**Setting the lattice parameter a of K2AgSbCl6 (Fm-3m) through the pressure**

I search for the pressure that gives K2AgSbCl6 (Fm-3m) a lattice parameter a of 10.42 Å, within 0.02 Å. The runs use PBEsol in GPAW. I can run the calculations at 0, 1, 2 and 4 GPa and at no other settings.

I start at 0 GPa and get 10.46 Å.

At this point the result is too high, and pressure usually shortens the lattice parameters. That points to 2 GPa, and the run there gives 10.28 Å.

Since the runs at 0 GPa and 2 GPa bracket the target, I run 1 GPa in between and get 10.36 Å.

Although 10.42 Å falls between the results for the neighbouring settings 0 GPa and 1 GPa, neither of them comes within the tolerance, so the search ends without a match. Of the two, 0 GPa comes closest with 10.46 Å, and interpolating linearly between them puts the target near 0.4 GPa.